### Finding the pressure that gives W4SeS7 (P3m1) a target volume per atom

Question: at which pressure does the volume per atom of W4SeS7 (P3m1) reach 17.474 Å³, within 0.030 Å³? Calculations with PBE+D3(BJ) in VASP 6.6.1 answer it. Runs are possible only at 0, 0.5, 1 and 2 GPa.

At 0 GPa, the first run gives 17.699 Å³. The value so far is too high. Since pressure lowers the volume per atom, the next run uses 0.5 GPa, which gives 17.537 Å³. The last step moved toward the target but fell short, so the next run is at 1 GPa, further on. It gives 17.390 Å³. The results for 0.5 GPa and 1 GPa lie on either side of the target 17.474 Å³, but neither is within tolerance. The closest is 0.5 GPa at 17.537 Å³. A straight line between the two results reaches the target at about 0.71 GPa.